Finding the wanted minimum direct gap among crystals of space group R3m

The task is to find, among 13 crystals of space group R3m, one whose minimum direct gap is 3.05 eV, within 0.10 eV. I calculate candidates one by one with WC in FLEUR. I relaxed the crystal structures beforehand with PBE, a different method from the one behind these values. The mean atomic mass is known for all candidates, as listed below.

```
candidate  mean atomic mass (u)
VTlC2                        70
NaNbO3                       33
CaTiO3                       27
Ga3InP4                      56
BaTiO3                       47
In2O3                        56
Al2SbP                       52
Y2Sc2GaN5                    41
KNbO3                        36
Ga5As2P3                     59
ZnPbTeSe                    120
NaLaTeSe                     92
LiNbO3                       30
```

I let earlier results for crystals of space group R3m guide the choice. In those, the minimum direct gap is mostly smaller where the mean atomic mass is higher. First comes Al2SbP. Its minimum direct gap is 0.31 eV. Since the result lies below the target, I pick CaTiO3, whose mean atomic mass is lower at 27 u. It gives 3.07 eV. That is within the tolerance, so this is the crystal the search was for.